**Adjusting the biaxial strain in the (001) plane until Mg2C3 (Pnnm) has the wanted in-plane stress**

You want to know what biaxial strain in the (001) plane brings the in-plane stress of Mg2C3 (Pnnm) to 2.38 GPa, give or take 0.40 GPa. I find out with rSCAN in VASP. Keep in mind that the setup allows -2, -1, +1 and +2 % and nothing else.

I start at -2 % and get -4.19 GPa. The value so far is too low. Since more stretching needs more tensile stress, I move to -1 %, which gives -2.13 GPa. Drawing a straight line through the last two results, I expect the target near +1.2 %. I run the nearest available setting, +1 %, and get 2.14 GPa. This meets the target 2.38 GPa within the tolerance, so no further runs are needed.